Using r2SCAN in the unnamed plane-wave code, we look for the pressure at which SiS2 (I-42d) has a minimum direct gap of 3.187 eV, give or take 0.040 eV. The workflow supports runs at 0, 1.5, 3 and 6 GPa and at no other settings.

The starting point is 0 GPa, with a result of 3.700 eV.
A first run at the outermost setting gave a value that was too high. The only way to go from there is toward the other end, so we tried 1.5 GPa next and got 3.441 eV.
From a straight line through the two latest points, the target should lie near 3.0 GPa. At 3 GPa, the nearest available setting, we get 3.204 eV.
The run at 3 GPa gives 3.204 eV, which meets the target. The search took three runs.

To keep things easy to follow, all runs are collected below in the order they were done.

| pressure (GPa) | minimum direct gap (eV) |
|---|---|
| 0 | 3.700 |
| 1.5 | 3.441 |
| 3 | 3.204 |